Among 8 crystals of the Cu3Au type that contain carbon, I looked for one with a volume per atom of 12.500 Å³ (within 0.400 Å³), calculating the candidates one after another with PBE in the unnamed plane-wave code.

The mean atomic mass is already known for every candidate and is listed below.

```
candidate  mean atomic mass (u)
Cd3C                       87.3
Nb3C                       72.7
Hf3C                      136.9
TiC3                       21.0
Sn3C                       92.0
Pd3C                       82.8
CdC3                       37.1
B3C                        11.1
```

For crystals of the Cu3Au type that contain carbon, earlier results show that the volume per atom is mostly larger where the mean atomic mass is higher, so the search follows that trend.

The search begins with Cd3C, for which the volume per atom is 18.135 Å³. As the result lies above the target, the search continues with CdC3, where the mean atomic mass is lower at 37.1 u, and obtains 11.011 Å³. The value falls short, so the next choice is Nb3C, whose mean atomic mass of 72.7 u is higher. Its result is 14.568 Å³. Going by the results so far and the rule that guided the search, the crystal we want should have a mean atomic mass somewhere between 37.1 u and 72.7 u, but none of the candidates still untried falls in that range. The closest result came from CdC3, at 11.011 Å³, so this is where the search ends after three runs.